Crystals that contain indium: a search on bulk modulus

There are 11 crystals that contain indium to choose from. We want one whose bulk modulus is 230 GPa, to within 7 GPa. The bulk modulus is calculated for each candidate in turn, with VASP 6.6.1 at the LDA level. The formation energy of every candidate is already known from earlier calculations. Here they are.

| candidate | formation energy (eV/atom) |
|---|---|
| Y3InN4 (Pm-3m) | -1.551 |
| Al2Ga2InAs5 (R3m) | -0.336 |
| InPt2As (Pmn2_1) | -0.405 |
| YScInN3 (Imm2) | -1.432 |
| Sc8AlInN10 (P2/m) | -1.978 |
| Al3InO6 (R3) | -3.051 |
| AlGaIn2Sb3As (Pmm2) | -0.116 |
| YScInN3 (P3m1) | -1.445 |
| Al2In3AsP4 (R3m) | -0.335 |
| InAs (wurtzite) | -0.197 |
| AlGaIn2SbAs3 (Pm) | -0.214 |

Among crystals that contain indium, a higher formation energy mostly goes with a lower bulk modulus. This comes from earlier results. It helps us pick the next candidate.

We start with Al2In3AsP4. The result is 75 GPa.

Below target. The next choice is Sc8AlInN10, with a lower formation energy of -1.978 eV/atom. Its result is 227 GPa.

This crystal matches the target within the tolerance. The search is done.